### Adjusting the mean nearest-neighbour distance of Si3Sn3N8 (Pm) by varying the biaxial strain in the (010) plane

At which biaxial strain in the (010) plane does the mean nearest-neighbour distance of Si3Sn3N8 (Pm) reach 1.820 Å, within 0.001 Å? This is answered by calculations with PET-OMat-S in UPET. The possible settings for a run are limited to -1.2, 0, +1.2 and +2.4 %, so the answer has to be found among these values.

The first run, at 0 %, gives 1.827 Å. The present result is too high, and stretching a crystal usually moves its atoms apart. This points to −1.2 % as the next setting. There the value comes out at 1.820 Å. This value satisfies the tolerance, so the protocol stops at this point.